A target electron affinity among films with (11-20) faces

The task was to identify, among 13 films with (11-20) faces, a crystal with an electron affinity of 5.073 eV ± 0.100 eV. I calculated candidates one by one using PBE in GPAW. From earlier calculations I already have the mean nearest-neighbour distance for every candidate, as shown in the following table.

| candidate | crystal structure | film | mean nearest-neighbour distance (Å) |
|---|---|---|---|
| InAs(11-20) | wurtzite | 8.7 Å | 2.645 |
| K4BeAsP(11-20) | R3m | 8.5 Å | 2.699 |
| ZnCd2TeSe2(11-20) | P3m1 | 8.8 Å | 2.567 |
| NaYS2(11-20) | R-3m | 4.0 Å | 2.612 |
| BeSnAs2(11-20) | R3m | 8.0 Å | 2.355 |
| CrCuAsBr(11-20) | R3m | 7.4 Å | 2.403 |
| GaAlP2(11-20) | P3m1 | 7.7 Å | 2.349 |
| Ga2CS(11-20) | R3m | 3.5 Å | 2.037 |
| ZnSiAsP(11-20) | R3m | 5.8 Å | 2.320 |
| AlGa3SbAs3(11-20) | P3m1 | 4.1 Å | 2.462 |
| Ge2SnPb(11-20) | R3m | 4.5 Å | 2.696 |
| MgCdTe2(11-20) | R3m | 7.0 Å | 2.780 |
| ZnGeN2(11-20) | R3m | 9.7 Å | 1.874 |

For films with (11-20) faces, earlier results show that a larger mean nearest-neighbour distance mostly goes with a smaller electron affinity, and I choose the next candidate on that basis.

1. My first calculation was for GaAlP2(11-20). It gave 3.938 eV.
2. To bring the value up, I picked Ga2CS(11-20), with a smaller mean nearest-neighbour distance (2.037 Å), and got 3.905 eV.
3. The result for Ga2CS(11-20) moved away from the target, against the rule of thumb, so mean nearest-neighbour distance alone does not settle the matter. I continued the search. Since the value falls short of the target, I took ZnGeN2(11-20), whose mean nearest-neighbour distance is smaller at 1.874 Å. The result was 5.050 eV.

With this result inside the tolerance, I have found the crystal, after three runs.